The task: find, among 15 crystals of space group Cmc2_1 that contain oxygen, a crystal whose effective electron mass comes within 0.080 mₑ of 1.303 mₑ. VASP 6.6.1 computes one candidate after the other with PBE.

Earlier calculations already give the band gap of each candidate, listed below.

| candidate | band gap (eV) |
|---|---|
| Ti3N2O3 | 1.776 |
| Hf2N2O | 3.322 |
| Si2P2O | 1.502 |
| Li2GeO3 | 3.601 |
| LaSbO4 | 2.029 |
| NbInO4 | 2.436 |
| Sc2ZrHfO7 | 2.967 |
| TaTlO4 | 0.793 |
| Cu2SiO3 | 1.296 |
| SiAs2O5 | 3.071 |
| MgZnCdS2O | 1.143 |
| Sc2ZrGeO7 | 1.838 |
| Si2As2O | 1.235 |
| Zr3N2O3 | 2.795 |
| Sc2TiGeO7 | 3.068 |

Earlier results for crystals of space group Cmc2_1 that contain oxygen show that those with a larger band gap mostly have a larger effective electron mass as well. This trend guides the choice of candidates. The search starts with Sc2ZrHfO7. Its effective electron mass is 2.474 mₑ. To bring the value down, we try Si2P2O, with a band gap of 1.502 eV, which is smaller. It returns 0.470 mₑ. On a straight line, the target sits at a band gap around 2.111 eV. We pick LaSbO4, whose band gap of 2.029 eV comes closest, and obtain 0.524 mₑ. To raise the value, we try Zr3N2O3, with a band gap of 2.795 eV, which is larger. It returns 1.304 mₑ. Zr3N2O3 meets the target with 1.304 mₑ, after four runs.